This entry identifies which of 14 crystals that contain barium has an elastic constant C11 of 114 GPa, within 10 GPa. It calculates the elastic constant C11 for one candidate at a time with MACE-MPA-0 in MACE.

Each candidate already has a calculated volume per atom from earlier work, listed here:

| candidate | structure | volume per atom (Å³) |
|---|---|---|
| BaZrS3 | P3m1 | 25.77 |
| Ba3Hf2TaO9 | P4/mmm | 14.65 |
| Ba2HfTaO6 | P4/mmm | 14.53 |
| Ba3ZrHfO7 | I4mm | 16.46 |
| Ba2ZrGeO6 | P4/mmm | 14.08 |
| BaMgPCl | P4/nmm | 26.76 |
| BaSrZrGeO6 | F-43m | 13.31 |
| BaCaNb2O6 | P4/mmm | 13.71 |
| Ba2SrBiP | P4/mmm | 40.35 |
| BaYAg2O5 | P4/mmm | 15.10 |
| BaLi5 | P6/mmm | 28.68 |
| Ba2TaFeO6 | P4/mmm | 13.94 |
| Ba2Hf3PbO9 | P4/mmm | 14.71 |
| BaSrTiNbO6 | P4/nmm | 13.39 |

Among crystals that contain barium, a larger volume per atom mostly goes with a lower elastic constant C11, according to earlier results. The search uses this to choose candidates. Starting with Ba2TaFeO6, the search obtains 272 GPa. Since the value lies above the target, the search picks BaZrS3, whose volume per atom of 25.77 Å³ is larger. It gives 46 GPa. The result falls short of the target. The search moves to a smaller volume per atom and takes Ba3ZrHfO7 (16.46 Å³), which gives 232 GPa. After three runs, the search stops with no crystal found. The results and the guiding rule give the wanted crystal a volume per atom between 16.46 Å³ and 25.77 Å³, yet none of the untried candidates lies there. BaZrS3 comes closest, with 46 GPa.